Suppose we need a crystal with a density of 14.3 g/cm³, within 0.3 g/cm³, from a set of 14 crystals that contain iron. Calculations with RPBE in GPAW are done for one candidate after another.

The mean atomic mass of each candidate is already known and is listed below.

| candidate | mean atomic mass (u) |
|---|---|
| GaFe3 (Fm-3m) | 59.31 |
| FeSi2 (P4/mmm) | 37.34 |
| FeSn2 (P4/mmm) | 97.75 |
| FeCo (CsCl type) | 57.39 |
| AlFe (CsCl type) | 41.41 |
| Fe3Ge (Fm-3m) | 60.04 |
| FePt (CsCl type) | 125.46 |
| Fe3Pt (Cu3Au type) | 90.65 |
| LaFe2Si2 (I4/mmm) | 61.35 |
| Fe3Si (Fm-3m) | 48.91 |
| AlFe3 (Fm-3m) | 48.63 |
| Ga2Fe (P4/mmm) | 65.10 |
| FeNi (CsCl type) | 57.27 |
| Ta3Fe (Fm-3m) | 149.67 |

In earlier results for crystals that contain iron, the mean atomic mass and the density mostly rise together, those with a higher mean atomic mass having a higher density. We follow this trend in choosing.

1. The search opens with LaFe2Si2, whose density is 6.1 g/cm³.
2. This is too low, so we turn to a crystal with a higher mean atomic mass: Ta3Fe, with 149.67 u. It gives 15.1 g/cm³.
3. The result is too high. Following the rule of thumb, we pick FePt, which has a lower mean atomic mass of 125.46 u, and obtain 14.2 g/cm³.

This is the crystal that was sought, so the search ends here.